The aim was to find the pressure for which the density of Ni4Si3Ge (P2_1) equals 6.67 g/cm³ within 0.02 g/cm³. All runs used MACE-MPA-0 in MACE 0.3.16. Calculations are available only at the following settings: 0, 2, 4, 6 and 8 GPa.

The first run, at 6 GPa, gives 6.75 g/cm³. It is known that pressure raises the density. As the value so far was too high, the search moved to 4 GPa, where the result was 6.68 g/cm³. The result is within the tolerance, so no further runs were required.